**Screening crystals that contain lead by maximum zone-centre phonon frequency without LO shift**

Search among 13 crystals that contain lead for a maximum zone-centre phonon frequency without LO shift of 634.72 cm⁻¹, within 20.00 cm⁻¹. Each candidate is calculated separately with LDA, using CP2K 2026.2.

From earlier calculations, the volume per atom of every candidate is known. The values are:

| candidate | structure | volume per atom (Å³) |
|---|---|---|
| SnPb3Te3Se | P4/mmm | 30.4 |
| HgPbI4 | R-3m | 36.7 |
| GePbAsP | R3m | 27.7 |
| ZnPbAsP | P3m1 | 23.7 |
| ZnPbSe2 | P-4m2 | 28.4 |
| La2SnPbO6 | R-3 | 15.3 |
| SiGe2Pb | P-4m2 | 24.5 |
| SnPbSeC | P3m1 | 24.2 |
| Si5Sn2Pb | P-42m | 24.5 |
| Pb2SeS | P4/mmm | 25.8 |
| Pb4TeSe2S | Pmmm | 27.6 |
| SiGePbC | P3m1 | 18.6 |
| Cd4Pb2Se3S3 | P3m1 | 28.6 |

Within crystals that contain lead, earlier results show that candidates with a larger volume per atom mostly have a lower maximum zone-centre phonon frequency without LO shift. The next candidate is chosen accordingly.

SiGePbC is calculated first and gives 709.93 cm⁻¹. Since the value exceeds the target, we move to a larger volume per atom and take SnPbSeC, whose volume per atom is 24.2 Å³. The result is 642.89 cm⁻¹. This is the crystal that was looked for. The search took two runs.